The task: among 10 crystals that contain tin, find one with a band gap of 0.512 eV, within 0.040 eV. Each candidate takes an rVV10 calculation in the unnamed code, run one after another.

From earlier calculations we already know the formation energy for each candidate:

| candidate | structure | formation energy (eV/atom) |
|---|---|---|
| ZrSnSe2S2 | P3m1 | −0.946 |
| Ge2Sn2Te3S3 | P2_1 | −0.287 |
| MoSn2Se6 | C2/m | −0.280 |
| SnS | Cmcm | −0.605 |
| NbSnTeSe3 | P3m1 | −0.312 |
| GeSnO2 | Cmc2_1 | −1.261 |
| NbSnPbC | R3m | 0.282 |
| GeSnSb4S8 | R-3m | −0.398 |
| HfSn4S10 | P-3m1 | −0.736 |
| Cd6Sn2Te3Se5 | Pm | −0.404 |

Earlier results for crystals that contain tin show that those with a higher formation energy mostly have a smaller band gap. We use this to guide the choice.

The calculation for NbSnTeSe3, the first candidate, gives 0.000 eV.

This lies below the target. A crystal with a lower formation energy comes next, namely HfSn4S10 (−0.736 eV/atom), and the result is 0.969 eV.

Fitting a straight line to the last two points suggests a formation energy of about −0.536 eV/atom. The candidate closest to that is SnS (−0.605 eV/atom): 0.509 eV.

So this is the crystal we wanted, found after three runs.